We want the share of V replaced by Nb at which TaVN2 (P-6) has a formation energy of −1.823 eV/atom, give or take 0.003 eV/atom. The runs below use LDA in SIESTA. You can't pick an arbitrary value here. Runs are possible only at 0, 33.3, 66.7 and 100 %.

The run at 0 % is the starting point, and it yields −1.756 eV/atom. Too high on the first try, and that try was already at one end of the range. So the remaining candidates all lie on one side, and the next run uses 33.3 %, giving −1.763 eV/atom. We moved toward the target but didn't reach it, so I continued to 100 %, which gives −1.822 eV/atom. The result is within the tolerance around the target, which ends the search after three runs.